Finding the share of Hf replaced by Zr that gives Hf3Te2Se2S2 (C2) its wanted band gap

This search asks at which share of Hf replaced by Zr Hf3Te2Se2S2 (C2) reaches a band gap of 0.548 eV, within 0.010 eV. VASP with r2SCAN+rVV10 supplies the values. We use crystal structures that r2SCAN+D3(BJ) relaxed beforehand. The available runs use 0, 33.3, 66.7 and 100 %, and nothing lies in between.

A first run at 33.3 % returns 0.470 eV. Too low, and with only one run we cannot yet choose a direction. At 100 %, the second run yields 0.350 eV. The last step goes the wrong way, so the next run lies on the other side, at 0 %. It gives 0.544 eV. This lies within the tolerance, so the search stops after three runs.